Using VASP with PBE+D3(BJ), a series of runs is made to locate the biaxial strain in the (001) plane at which the density of AlAs (zinc blende) matches 3.741 g/cm³ to within 0.004 g/cm³. Only the settings -2.25, -1.5, -0.75 and 0 % are available for these runs.

Run one is made at 0 % and gives 3.715 g/cm³. It is known that stretching a crystal usually lowers its density. With the present value too low, the search therefore moves to -1.5 %, which returns 3.773 g/cm³.

Fitting a straight line to the last two results puts the target at roughly -0.67 %. The closest setting that can be used is -0.75 %, and it gives 3.743 g/cm³. The target is reached to within tolerance, and the search ends.

A summary of the runs, in the order in which they were undertaken, is given in the following table.

| strain (%) | density (g/cm³) |
|---|---|
| 0 | 3.715 |
| -1.5 | 3.773 |
| -0.75 | 3.743 |